r2SCAN calculations in VASP 6.6.1 are used to find the pressure at which Si3N4 (P6_3/m) has a lattice parameter c of 2.872 Å, to within 0.002 Å. Runs are limited to 0, 5, 10 and 15 GPa.

The first run, at 0 GPa, gives 2.905 Å. The last result is too high, and pressure usually shortens the lattice parameters. The next run therefore uses 10 GPa and gives 2.872 Å. That lies close enough to the target of 2.872 Å, and the search stops here after two runs.